Which strain along [001] under uniaxial stress gives HfNbO4 (P-4m2) a mean nearest-neighbour distance of 2.053 Å, to within 0.001 Å? Calculations with PBEsol in VASP are used to find out. Consider only -1, 0, +1 and +2 %, since runs at any other setting are not possible here.

The run at +1 % returns 2.044 Å. Since the value is too low and one run does not fix the direction, a second point is taken at −1 %. It gives 2.053 Å. The result is within the tolerance of the target value, so no further run is needed. The search took two runs.